The goal is a band gap of 3.48 eV for ScGaO3 (P6_3/mmc), within 0.02 eV, by adjusting the biaxial strain in the (11-20) plane. The runs below were done with r2SCAN in VASP. The set of settings is fixed at -2.4, -1.2, 0, +1.2 and +2.4 %, and runs outside that set are not possible.

At -1.2 % the result is 3.57 eV.
Too high so far. To see which way the value moves, a second run at +1.2 % is needed, and it gives 3.37 eV.
Fitting a straight line to the last two runs gives roughly -0.1 %. Taking the nearest available setting, 0 %, the result is 3.47 eV.
That is within the tolerance, so 0 % is the answer, with a value of 3.47 eV. The search took three runs.